### Adjusting the shear strain between [001] and [100] to give In6As5P (Pm) a chosen band gap

For In6As5P (Pm), the task is to find the shear strain between [001] and [100] at which the band gap comes to 0.619 eV, give or take 0.005 eV. The runs were done with LAK in VASP. Before these calculations, the structures were relaxed with r2SCAN, which is a different method from the one used for the values here. Since the calculations can only be done at 0, +1.5, +3 and +4.5 %, the question really comes down to which of these settings gets closest.

A first run at 0 % gives 0.684 eV. Starting at an extreme setting has a useful consequence here: the value was too high, so every remaining candidate lies on the same side. The next run used +1.5 % and returned 0.659 eV. From the last two runs, a linear estimate gives about +3.9 %. Taking the nearest available setting, +4.5 %, the result is 0.579 eV. A linear estimate from the last two runs suggests +3.0 %. I ran the nearest available setting, +3 %, and got 0.620 eV. This result is within the tolerance, which ends the search.